The question is at which strain along [100] under uniaxial stress the density of CeHf3Si4 (Pm) reaches 8.886 g/cm³, within 0.004 g/cm³. I answered it with r2SCAN calculations in VASP. At the moment the only settings I can compute are -1, -0.5, 0, +0.5 and +1 %.

At +1 %, the first result is 8.865 g/cm³. The current value is too low. The relevant fact here is that stretching a crystal usually lowers its density. Following it, the next setting is +0.5 %. That run gives 8.887 g/cm³.

That is within the tolerance, so the search stops here. An interpolation between the runs places exactly 8.886 g/cm³ near +0.523 %.